Goal: the share of Te replaced by S at which the maximum zone-centre vibration frequency of CdTe (zinc blende) reaches 289 cm⁻¹, within 7 cm⁻¹. Calculations with PBEsol in VASP answer this. Only the settings 0, 25, 50, 75 and 100 % are available for runs.

Starting at 0 % gives 148 cm⁻¹. Result of the first run: too low, at the end of the range of settings. The search therefore continues on the one remaining side, with 25 %, which gives 239 cm⁻¹. By a straight line through the last two points, the target lies near 39 %. At 50 %, the closest available, the result is 253 cm⁻¹. The change went the right way but not far enough. Moving on to 75 % gives 265 cm⁻¹. Right direction, too short a step. We continue to 100 % and get 286 cm⁻¹. That lies within tolerance of the target of 289 cm⁻¹. The search ends after five runs.